The aim is to find the biaxial strain in the (0001) plane at which TaCo3 (R-3m) reaches a density of 13.116 g/cm³, to within 0.030 g/cm³. We use PBEsol calculations, run in VASP. Calculations are only available at the following settings: -1.2, 0, +1.2 and +2.4 %.

The first run, at 0 %, gives 12.882 g/cm³.
So far the result is too low. We know that stretching a crystal usually lowers its density, and that points the search toward -1.2 %. The run with -1.2 % gave 13.098 g/cm³.
This is close enough to the target of 13.116 g/cm³, and the search ends after two runs.